The task is to find, among 11 crystals that contain sulfur, one with a band gap of 1.790 eV within 0.100 eV. The band gap is calculated with DD-RSH-CAM in VASP 6.6.1, candidate by candidate. Before these calculations, all structures had been relaxed with r2SCAN+D3(BJ). The mean atomic mass is available for all candidates:

| candidate | mean atomic mass (u) |
|---|---|
| CS2 (R-3c) | 25.38 |
| PtSnS4 (P2/m) | 73.67 |
| InS (C2/m) | 73.44 |
| SnS2 (CdI2 type) | 60.94 |
| H2C5S2BrN2 (P2_1/c) | 19.51 |
| Ga3InS4 (Cm) | 56.53 |
| WS2 (P6_3/mmc) | 82.65 |
| PtS2 (CdI2 type) | 86.40 |
| HfS2 (CdI2 type) | 80.87 |
| H4CSN2 (Pnma) | 9.51 |
| BeS (P-3m1) | 20.54 |

Earlier results show that for crystals that contain sulfur the mean atomic mass and the band gap mostly move in opposite directions: a higher mean atomic mass, a smaller band gap. The choice follows this rule.

The first candidate is CS2, with a band gap of 5.242 eV. The result is above the target, so the next candidate has a higher mean atomic mass. WS2, at 82.65 u, gives 1.555 eV. A linear estimate from the last two results places the target near a mean atomic mass of 79.00 u. The closest remaining candidate is HfS2, at 80.87 u, which gives 1.855 eV. This crystal fits the target within tolerance, so the search stops here.